At which shear strain between [001] and [110] does the mean nearest-neighbour distance of MoSi2 (I4/mmm) reach 2.5770 Å, within 0.0030 Å? This is answered with MACE-MPA-0 calculations in MACE. The accessible settings are limited to 0, +1.8, +3.6 and +5.4 %, and no intermediate values can be run.

A first run at 0 % yields 2.6103 Å. With the first run at the end of the available range and its result too high, all remaining candidates lie on one side. +1.8 % is tried next and gives 2.5955 Å.

Using a straight line through the last two runs, the estimate is about +4.0 %. The nearest setting, +3.6 %, yields 2.5769 Å. This meets the target of 2.5770 Å within the tolerance, and no further runs are needed after three runs.

For reference, the complete set of runs is collected here in the order they were made.

```
strain (%)	mean nearest-neighbour distance (Å)
0	2.6103
1.8	2.5955
3.6	2.5769
```